**Which pressure brings the width of the top valence band of BP (zinc blende) to its target value**

We have been determining, by calculation with LDA in the unnamed plane-wave code, which pressure gives BP (zinc blende) a width of the top valence band of 6.5 eV to within 0.1 eV. Our runs are restricted to -1, 0, 4.5 and 30 GPa, which means any answer must come from among these points.

At 0 GPa, the first calculation returned 5.7 eV.

As the value fell short of the target and one point could not show the way, we added a run at 30 GPa, which returned 6.5 eV.

The result matches the target of 6.5 eV within the tolerance, and with two runs made the search was finished.